Search over thickness of a film with (110) faces for a prescribed minimum direct gap in CdO (zinc blende)

Calculations with LDA in VASP were used to find the thickness of a film with (110) faces that brings the minimum direct gap of CdO (zinc blende) to 0.930 eV within 0.030 eV. The computed settings are restricted to 3.5, 7.1, 10.6 and 14.2 Å.

The initial calculation at 7.1 Å yields 0.566 eV. Too low. With only one run, the direction is unknown, so 3.5 Å was tried next. The result is 0.941 eV. This value lies within the tolerance of the target, and the search stops here.